The biaxial strain in the (010) plane at which the mean nearest-neighbour distance of HfWO5 (Pm) comes to 1.9254 Å, within 0.0006 Å, is sought. Calculations were performed with PET-OMat-S in UPET 0.3.1. No settings other than -3, -2, -1 and 0 % were considered in the calculations.

First, a run at 0 % is performed, giving 1.9298 Å.

The next run used -1 %, which gave 1.9252 Å. This setting was chosen on the side indicated by physics, since stretching a crystal usually moves its atoms apart and the preceding value was too high. This value lies within the tolerance, so the search was concluded after two runs.